# Pressure and the mean nearest-neighbour distance of MoC (P6_3/mmc)

Problem: determine the pressure that gives MoC (P6_3/mmc) a mean nearest-neighbour distance of 2.1519 Å ± 0.0010 Å. Method: HISS, as run in the unnamed code. The setting can take only the values 0, 4, 8 and 12 GPa, and each run uses one of these.

A first calculation at 0 GPa gives 2.1688 Å. The current value is too high, and pressure usually brings the atoms closer together. Accordingly, 8 GPa is chosen next. It gives 2.1555 Å. A straight line through the last two points puts the target near 10.2 GPa. We run at 12 GPa, the nearest available setting, and obtain 2.1493 Å. No setting meets the target. The target of 2.1519 Å lies between the results for 8 GPa and 12 GPa, which are neighbouring settings, but neither result is within the tolerance. The closest is 12 GPa, with 2.1493 Å. A straight line between the two results reaches 2.1519 Å at about 10.3 GPa.

The following table gives the runs in the sequence in which they were carried out.

| pressure (GPa) | mean nearest-neighbour distance (Å) |
|---|---|
| 0 | 2.1688 |
| 8 | 2.1555 |
| 12 | 2.1493 |